To find the biaxial strain in the (0001) plane that gives MoTeS (R3m) a band gap of 0.69 eV (within 0.01 eV), I ran GPAW with r2SCAN at several settings. All crystal structures come from an earlier relaxation with r2SCAN+D3(BJ). Keep in mind that the settings are limited to -2.4, -1.6, -0.8 and 0 %.

The first run, at 0 %, gave 0.58 eV. Since the first setting sits at the edge of the range and fell short, only one direction is open. I ran -1.6 % next. The result is 0.65 eV. A straight line through the last two runs reaches the target at about -2.51 %. The nearest available setting is -2.4 %. It gave 0.69 eV. This lies within the tolerance of the target. The search took three runs.